# The density of Si2CN4 (Aea2) as a function of the biaxial strain in the (001) plane

The task is to find the biaxial strain in the (001) plane that brings the density of Si2CN4 (Aea2) to 2.306 g/cm³, within 0.009 g/cm³. Each run is a calculation with PBEsol in Quantum ESPRESSO. Runs are possible at -2.4, -1.2, 0, +1.2 and +2.4 %, and at no other setting.

A first calculation at 0 % yields 2.203 g/cm³.

So far the result is too low. It is known that stretching a crystal usually lowers its density. The search therefore moves to −2.4 %. The value there is 2.306 g/cm³. This lies within the tolerance of the target, so the search ends.